A crystal with a maximum zone-centre phonon frequency without LO shift of 393.5 cm⁻¹, within 10.0 cm⁻¹, is sought among 11 crystals that contain tungsten. One candidate at a time is calculated with MACE-MPA-0 in MACE. We list the mean nearest-neighbour distance of the candidates in the table below. The values are taken from earlier calculations.

```
candidate,structure,mean nearest-neighbour distance (Å)
HfW3Si3Ge,Pm,2.53
CrWP4,Cm,2.26
Al4WC5,R-3m,2.10
TaAl5CuW,P4/mmm,2.65
Al5NiW2,P4/mmm,2.64
CoWSi2Ge2,P4/mmm,2.52
TaVWC3,Imm2,2.13
VWN2,P4/mmm,2.10
TaWMoN3,R3,2.19
MnCo4W3P4,Pm,2.26
TiW2,Fmmm,2.73
```

Earlier results for crystals that contain tungsten show that those with a larger mean nearest-neighbour distance mostly have a lower maximum zone-centre phonon frequency without LO shift. This guides the choice among the candidates.

1. The first calculation, for Al4WC5, gives 574.4 cm⁻¹.
2. The value lies above the target. The next choice is CoWSi2Ge2, with a larger mean nearest-neighbour distance of 2.52 Å. It gives 301.7 cm⁻¹.
3. The value lies below the target. The next choice is CrWP4, with a smaller mean nearest-neighbour distance of 2.26 Å. It gives 390.8 cm⁻¹.

This crystal meets the target within the tolerance. The search is complete.